This search goes through 9 crystals of three elements to find a transverse speed of sound of 3.9 km/s, within 0.1 km/s. One candidate is calculated at a time, using PBEsol in the unnamed plane-wave code. The mean atomic mass is already known for every candidate:

| candidate | structure | mean atomic mass (u) |
|---|---|---|
| MgGa2Te4 | I-4 | 96.31 |
| TaVN2 | P-6 | 64.98 |
| Sc4AlN5 | I4/m | 27.68 |
| YIn4N5 | I4/mmm | 61.82 |
| MgSn2Br6 | P-31m | 82.35 |
| TiWN | P4/nmm | 81.90 |
| ScGaO3 | R-3c | 32.54 |
| TaSbO5 | Cmmm | 54.67 |
| NaMgP | P4/nmm | 26.09 |

Earlier results for crystals of three elements show that those with a higher mean atomic mass mostly have a lower transverse speed of sound. This guides the choice of the next candidate.

1. MgGa2Te4 is calculated first. The result is 1.8 km/s.
2. The value lies below the target, so the next candidate needs a lower mean atomic mass. TaSbO5, with 54.67 u, gives 3.4 km/s.
3. Too low. The search moves to a lower mean atomic mass and takes ScGaO3 (32.54 u). Its result is 3.9 km/s.

The result meets the target value 3.9 km/s. This crystal is the one sought, found after three runs.